Finding the thickness of a film with (10-10) faces at which AlAs (wurtzite) reaches a target band gap

At what thickness of a film with (10-10) faces does AlAs (wurtzite) reach a band gap of 1.53 eV, within 0.01 eV? Calculations with LDA in the unnamed code can answer that, as follows. Of all the settings one might want, only 3.5, 6.9, 10.4 and 13.9 Å can actually be computed.

Starting at 10.4 Å, the calculation gives 1.49 eV. The result falls short of the target, but one point gives no direction. A run at 13.9 Å gives 1.40 eV. The result got further from the target, so I switched direction and tried 6.9 Å, which gives 1.52 eV. That counts as a match for the target, and the search is finished after three runs.